# Selecting a crystal by minimum optical phonon frequency from a set of crystals of space group P3m1 that contain arsenic

Consider 8 crystals of space group P3m1 that contain arsenic. Using PBE+D3(BJ) in SIESTA, we calculate the minimum optical phonon frequency candidate by candidate until one reaches 31 cm⁻¹ within 2 cm⁻¹. Before any calculation, the mean atomic mass of all candidates is known. It is listed below.

| candidate | mean atomic mass (u) |
|---|---|
| MgCd2AsP | 71.00 |
| Ga2AsP | 61.34 |
| Ga2SbAs | 84.03 |
| In2SbAs | 106.58 |
| Ga2InSbAs2 | 87.64 |
| Al2SbAs | 62.66 |
| GaAlAs2 | 61.64 |
| Mg2AsCl | 39.75 |

For crystals of space group P3m1 that contain arsenic, earlier results indicate that mean atomic mass and minimum optical phonon frequency mostly run against each other. A higher mean atomic mass tends to mean a smaller value of minimum optical phonon frequency, and we let this steer the search. The search opens with Ga2AsP, whose minimum optical phonon frequency is 66 cm⁻¹. The value lies above the target, so the next candidate should have a higher mean atomic mass. We take Ga2InSbAs2, with 87.64 u, and obtain 31 cm⁻¹. The result meets the condition, so this is the crystal sought, found after two runs.